Be4Te3Se (P-4m2): pressure needed for a given isotopically pure lattice thermal conductivity at 300 K

At which pressure does the isotopically pure lattice thermal conductivity at 300 K of Be4Te3Se (P-4m2) reach 76.8 W/(m K), within 1.0 W/(m K)? PBEsol calculations in VASP answer this. Calculations are available only at 0, 2, 4 and 6 GPa.

Starting at 4 GPa, the run gives 82.8 W/(m K).

Above target, direction unknown: a run at 0 GPa gives 66.3 W/(m K).

Drawing a straight line through the last two runs puts the target near 2.5 GPa. The closest available setting is 2 GPa, which gives 76.3 W/(m K).

With this run the target of 76.8 W/(m K) is reached within the tolerance, after three runs in all.